To find which of 12 crystals that contain gallium reaches an effective hole mass of 0.743 mₑ within 0.030 mₑ, we ran HSE06 calculations in the unnamed plane-wave code, one candidate at a time. We did not relax the structures again. They had been relaxed earlier with r2SCAN.

The table below lists the minimum direct gap of each candidate, taken from earlier calculations.

| candidate | structure | minimum direct gap (eV) |
|---|---|---|
| AlGa2AsP2 | Imm2 | 2.51 |
| GaPSe2S2 | C2 | 3.01 |
| AlGaSbP | P3m1 | 0.88 |
| AlGa2In2As5 | I-4m2 | 1.09 |
| GaIn4Sb2P3 | Imm2 | 0.42 |
| AlGa2InSb4 | P3m1 | 0.59 |
| AlGa2In2Sb5 | I-4m2 | 0.72 |
| NaGaSnS4 | I-4 | 3.48 |
| LiGaSnS4 | I-4 | 3.37 |
| AlGa2In2P5 | I-4m2 | 2.21 |
| AlGa2Sb2As | Imm2 | 1.30 |
| AlGaSbAs | P3m1 | 0.37 |

Earlier results had shown that, for crystals that contain gallium, the minimum direct gap and effective hole mass mostly rise together, a larger minimum direct gap going with a larger effective hole mass. This informed the choice.

The search began with AlGa2InSb4. Its effective hole mass was 0.116 mₑ.

The result fell short of the target, so we went to GaPSe2S2, whose minimum direct gap of 3.01 eV is larger. It gave 0.749 mₑ.

This crystal met 0.743 mₑ, which ended the search after two runs.